At what isotropic strain does the volume per atom of CdSe (zinc blende) come to 29.23 Å³, within 0.20 Å³? This is settled by calculations with the unnamed plane-wave code using PBE. In practice this question can only be addressed at -3, -2.5, -1.5, -1, -0.5, 0, +1, +1.5, +2 and +2.5 %, since these are the only settings at which runs are possible.

The opening run is made at +2.5 % and returns 32.03 Å³. The result so far was too high, and since a stretched lattice has more volume per atom, the next run used −0.5 %, which gave 29.30 Å³. Since this meets the target of 29.23 Å³ within the tolerance, the search ended here, having required two runs in all.